Finding the strain along a shortest lattice vector under uniaxial stress that gives MoTeS (single layer) the wanted band gap

We searched for the strain along a shortest lattice vector under uniaxial stress that brings the band gap of MoTeS (single layer) to 1.10 eV within 0.01 eV, calculating each setting with r2SCAN in the unnamed code. The available runs are restricted to -2, -1, 0, +1 and +2 %, and intermediate settings were not computed.

We started at +2 %, which gives 0.90 eV. With the first run at an extreme setting giving too low a value, there was only one way to go, and +1 % was run next, giving 0.96 eV. From a straight line through the two latest points, the target should lie at about -1.3 %. The closest setting, -1 %, gives 1.10 eV. That is close enough to the target, 1.10 eV, and the search stops here after three runs.